Choosing the pressure for a set mean nearest-neighbour distance in InTlCo4 (P-6m2)

The task is to find the pressure at which InTlCo4 (P-6m2) has a mean nearest-neighbour distance of 2.439 Å, within 0.001 Å. The calculations use LDA in GPAW. The available settings are limited to 0, 2, 4 and 6 GPa.

The search begins at 0 GPa, which gives 2.461 Å. So far the value is too high. It is known that pressure usually brings the atoms closer together. This points to 2 GPa as the next setting. The result is 2.453 Å. A linear estimate from the last two runs puts the target at about 5.5 GPa. The closest setting on offer is 6 GPa. It gives 2.439 Å. This matches the target of 2.439 Å within the tolerance. The search stops here.